The question is which of 15 crystals that contain boron has a volume per atom of 9.695 Å³, within 0.400 Å³. The volume per atom is calculated for one candidate at a time, with LDA in CP2K.

Before the search, the mean atomic mass is known for all candidates. Here are the values.

| candidate | mean atomic mass (u) |
|---|---|
| Ga5BP6 (Cm) | 45 |
| BP (wurtzite) | 21 |
| InB3As2N2 (P3m1) | 41 |
| Ni2B (I4/mcm) | 43 |
| NiB (Cmcm) | 35 |
| BSbN2 (R3m) | 40 |
| B2SbN (Cm) | 39 |
| B6PN5 (P-6m2) | 14 |
| In3BSb4 (P-43m) | 105 |
| YNi2B2C (I4/mmm) | 40 |
| Ga3BAs3N (Cm) | 57 |
| B4SbP3 (Amm2) | 32 |
| AlB2P3 (Cmcm) | 24 |
| B4SbAs3 (P-43m) | 49 |
| ScB5As6 (Amm2) | 46 |

For crystals that contain boron, earlier results link mean atomic mass and volume per atom. When the mean atomic mass is higher, the volume per atom is mostly larger as well. This guides the search.

First, BP is calculated. Its volume per atom is 11.321 Å³. The value is too high. We therefore choose a crystal with a lower mean atomic mass. That crystal is B6PN5, with 14 u. It gives 9.879 Å³. This value is close enough to 9.695 Å³. The search is complete after two runs.